Among 11 films with (100) faces, we searched for one with a work function of 4.07 eV, within 0.03 eV, calculating one candidate at a time with the unnamed plane-wave code at the PBEsol level. Table entries below give the mean nearest-neighbour distance of each candidate as known from earlier calculations.

| candidate | crystal structure | film | mean nearest-neighbour distance (Å) |
|---|---|---|---|
| TiTaSi2Ge2(100) | C2 | 4.2 Å | 2.536 |
| TiNiSi(100) | Pnma | 12.2 Å | 2.360 |
| Ta8Pd(100) | I4/mmm | 4.8 Å | 2.698 |
| Al2NiPt(100) | P2_1 | 9.5 Å | 2.453 |
| ZrNi2Si2(100) | I4/mmm | 11.2 Å | 2.343 |
| NiPdSiGe(100) | Pmn2_1 | 3.4 Å | 2.243 |
| Ti4MoN5(100) | C2/m | 12.9 Å | 2.014 |
| W3Si5Ge(100) | Fmm2 | 6.8 Å | 2.530 |
| In4CuAg(100) | – | 10 Å, In at the surface | 2.720 |
| Ni2Cu5(100) | C2/m | 8.2 Å | 2.436 |
| TaNbP2(100) | Imm2 | 6.6 Å | 2.446 |

Among films with (100) faces, a larger mean nearest-neighbour distance has mostly gone with a smaller work function in earlier results, and the choice of candidates is guided by this. The first candidate is TiNiSi(100), with a calculated work function of 4.77 eV. As the result is too high, In4CuAg(100) was taken next because of its larger mean nearest-neighbour distance, 2.720 Å, and it gives 4.04 eV. With this result, the search has found the crystal it was looking for, after two runs.